### Locating a target ionisation energy within a set of single layers

We sought which of 9 single layers has an ionisation energy of 7.0 eV, within 0.1 eV, calculating the ionisation energy one candidate at a time with HSEsol in VASP. All calculations were carried out on structures that had been relaxed beforehand using PBEsol.

The following table collects the band gaps of the candidates, which are known from earlier calculations.

```
candidate   band gap (eV)
BN                   5.77
PtSe2                1.96
CrBr2Cl              3.40
CdGeCl6              4.05
Hf4PtSnS12           2.10
CoCl2                3.67
W2MoS6               2.42
PtTe2                1.13
PtS2                 2.61
```

Earlier results for single layers show that those with a larger band gap mostly have a higher ionisation energy. This guides the choice among the candidates.

1. The search starts with PtSe2, which yields an ionisation energy of 6.3 eV.
2. Since the result falls short of the target, we moved to a larger band gap and calculated PtS2 (2.61 eV), obtaining 7.0 eV.

The search therefore ends with this crystal, which is the one that was sought.